## Adjusting strain along [100] under uniaxial stress to reach a target volume per atom for MoO3 (Pnma)

I want the strain along [100] under uniaxial stress that brings the volume per atom of MoO3 (Pnma) to 12.703 Å³, within 0.020 Å³, and I find it through rev-vdW-DF2 calculations in VASP. Only the following settings can be used for a run: -1, 0, +1 and +2 %.

My first run is at +2 % and gives 12.981 Å³.

So far the result has been too high. Stretching a crystal usually gives it more volume, which is why I chose +1 % for the next run. The result was 12.875 Å³.

A straight line through the last two runs reaches the target at about −0.6 %. The nearest available setting is −1 %, which gives 12.664 Å³.

The target is between what −1 % and +1 % gave, so I go to 0 % in between and get 12.769 Å³.

Between the neighbouring settings −1 % and 0 % the result passes 12.703 Å³, but it lands within the tolerance at neither. The nearest result is 12.664 Å³, at −1 %. A straight-line estimate places the target at about −0.6 %.

For reference, here are all the runs from this workflow in the order in which they were carried out.

| strain (%) | volume per atom (Å³) |
|---|---|
| 2 | 12.981 |
| 1 | 12.875 |
| −1 | 12.664 |
| 0 | 12.769 |